We look for a crystal with an electron affinity of 1.4 eV within 0.1 eV among 11 films that contain nitrogen. Each candidate gets its own r2SCAN calculation in VASP 6.6.1.

Earlier calculations supply the band gap for all candidates. We list them in the table below.

```json
[
  {"candidate": "HfMoN2O2(001)", "crystal structure": "C2/m", "film": "13.0 Å", "band gap (eV)": 1.46},
  {"candidate": "CsCSN(100)", "crystal structure": "Pnma", "film": "12.3 Å", "band gap (eV)": 4.87},
  {"candidate": "H4BrN(110)", "crystal structure": "P-43m", "film": "14.0 Å", "band gap (eV)": 4.40},
  {"candidate": "CaLiN(010)", "crystal structure": "Pnma", "film": "3.6 Å", "band gap (eV)": 0.40},
  {"candidate": "In2AsN(100)", "crystal structure": "Pmn2_1", "film": "3.9 Å", "band gap (eV)": 1.80},
  {"candidate": "CaCN2(11-20)", "crystal structure": "R-3m", "film": "3.7 Å", "band gap (eV)": 4.00},
  {"candidate": "Sc2Ga3N5(110)", "crystal structure": "–", "film": "8 Å, Sc at the surface", "band gap (eV)": 0.86},
  {"candidate": "KSeCN(010)", "crystal structure": "Pbcm", "film": "16.7 Å", "band gap (eV)": 4.18},
  {"candidate": "Al3GaP2N2(11-20)", "crystal structure": "P3m1", "film": "3.5 Å", "band gap (eV)": 3.04},
  {"candidate": "MgGeN2(11-20)", "crystal structure": "R3m", "film": "8.0 Å", "band gap (eV)": 1.01},
  {"candidate": "InN(110)", "crystal structure": "zinc blende", "film": "16.1 Å", "band gap (eV)": 0.39}
]
```

Earlier results for films that contain nitrogen show that those with a larger band gap mostly have a smaller electron affinity. We use this to guide the choice.

The first candidate is Sc2Ga3N5(110), and its electron affinity comes out as 2.2 eV.

The result exceeds the target. Next comes In2AsN(100), whose band gap is larger at 1.80 eV, and it yields 3.5 eV.

The result for In2AsN(100) moves away from the target, against the rule of thumb, so the band gap is not all that counts. The search continues. Since the value is too high, we choose KSeCN(010), with a larger band gap of 4.18 eV, and obtain 1.6 eV.

A straight line through the last two results places the target at a band gap of about 4.43 eV. Among the remaining candidates, H4BrN(110) comes nearest, with 4.40 eV, and gives 1.4 eV.

With this the target 1.4 eV is reached, and this crystal is our answer. The search uses four runs.